# Setting the strain along [1-100] under uniaxial stress so that Si (P6_3/mmc) has the required transverse strain

We seek the strain along [1-100] under uniaxial stress at which Si (P6_3/mmc) has a transverse strain of -0.11 % (tolerance 0.02 %). The transverse strain is calculated with PET-OMat-S, using UPET. The runs are restricted to -1, -0.5, +0.5 and +1 %, and no other settings are available.

A first calculation at -0.5 % yields 0.10 %. The current result is too high. Given that a crystal that is stretched in one direction usually shrinks across it, +0.5 % is the sensible next choice, and it yields -0.10 %. That is close enough to the target, so we stop here.